At which biaxial strain in the (010) plane does the volume per atom of W3MoS8 (Imm2) come to 16.708 Å³, within 0.060 Å³? This is determined with PBE+D3(BJ) in the unnamed plane-wave code. No settings other than -3, -2, -1 and 0 % were considered in the runs.

The search is started at -3 %, which gives 16.544 Å³. So far the value is too low. -1 % is tried next, since stretching a crystal usually gives it more volume. It gives 17.118 Å³. From the last two runs, a straight line suggests about -2.4 %. The closest setting available is -2 %, which yields 16.830 Å³. The search ends without a match. Between the adjacent settings -3 % and -2 % the target of 16.708 Å³ is crossed, but both results are outside the tolerance. The nearest is -2 % with 16.830 Å³, and interpolation suggests about -2.4 %.